## Choosing the biaxial strain in the (0001) plane that gives W3MoS8 (P-6m2) a target volume per atom

In this exercise we ask at which biaxial strain in the (0001) plane the volume per atom of W3MoS8 (P-6m2) reaches 16.30 Å³, within 0.06 Å³. We answer it with GFN1-xTB calculations in tblite 0.8.0. Only the settings -4.5, -3, -1.5 and 0 % are open to us, so we work with these.

As a starting point we take -4.5 %, which gives 15.86 Å³. The current value is too low, and stretching a crystal usually gives it more volume. Both together point to -1.5 % as the next setting. Running it gives 16.71 Å³. A linear estimate from the last two runs puts the target at roughly -2.9 %. The nearest setting we can use is -3 %, which gives 16.29 Å³. This is within the tolerance, so the search ends here.

To keep track of the steps, the following table gives each run in turn, starting with the first.

```json
[
  {"strain (%)": -4.5, "volume per atom (Å³)": 15.86},
  {"strain (%)": -1.5, "volume per atom (Å³)": 16.71},
  {"strain (%)": -3, "volume per atom (Å³)": 16.29}
]
```